## Search among crystals that contain oxygen for a given effective electron mass

Target: effective electron mass of 0.69 mₑ, within 0.04 mₑ, among 11 crystals that contain oxygen. Method WC, program Quantum ESPRESSO 7.5, one candidate per run. The crystal structures had been relaxed beforehand with PBE. Values of band gap for the candidates are known from earlier calculations and are given in the following table.

| candidate | structure | band gap (eV) |
|---|---|---|
| ZrGe3O8 | C222 | 2.2 |
| Ba2HfTiO6 | Amm2 | 2.8 |
| Na4SeSO8 | F222 | 3.5 |
| KZr2BiO6 | C2/m | 3.0 |
| Ba2ZrTiO6 | Amm2 | 2.8 |
| HfAl2PbO6 | Imm2 | 3.1 |
| La2ScAlO6 | P4/mmm | 2.9 |
| ZrHfGe2O8 | I-4 | 3.8 |
| SiGeSn2O8 | Cmm2 | 1.1 |
| YAlO3 | R-3c | 5.0 |
| MgZn3Cd2O6 | P31m | 0.6 |

Previous results show that, for crystals that contain oxygen, the band gaps and effective electron masses mostly rise together: a larger band gap goes with a larger effective electron mass. The choice was made accordingly. The search begins with MgZn3Cd2O6, which gives 0.12 mₑ. This is too low, so a crystal with a larger band gap is taken next: ZrGe3O8, with 2.2 eV. It gives 0.38 mₑ. Linear estimate: band gap about 4.1 eV. The closest remaining candidate is ZrHfGe2O8, at 3.8 eV. Result: 0.79 mₑ. By the linear estimate, the band gap should be about 3.4 eV. Nearest among the remaining crystals: Na4SeSO8, 3.5 eV, giving 0.71 mₑ. This result meets the target of 0.69 mₑ, so the crystal sought has been found, after four runs.